## Finding the pressure that gives BaSrZr2O6 (Imm2) a target density

This workflow looks for the pressure that brings the density of BaSrZr2O6 (Imm2) to 5.89 g/cm³, with a tolerance of 0.03 g/cm³. The calculations use PET-OMat-S in UPET. Runs are available only at the following settings: 0, 4, 8 and 16 GPa.

The search starts at 0 GPa, where the result is 5.69 g/cm³. Because pressure raises the density, and the value so far is too low, the workflow moves to 8 GPa. This run gives 5.98 g/cm³. A linear estimate from the last two results places the target near 5.5 GPa. The next run is therefore at 4 GPa, the closest setting available, and it gives 5.84 g/cm³. At this point the search stops with no match. The results for 4 GPa and 8 GPa enclose the target of 5.89 g/cm³, but both lie outside the tolerance, and no setting exists between them. The closest result belongs to 4 GPa, which gives 5.84 g/cm³. A straight line through the two results meets the target at about 5.4 GPa.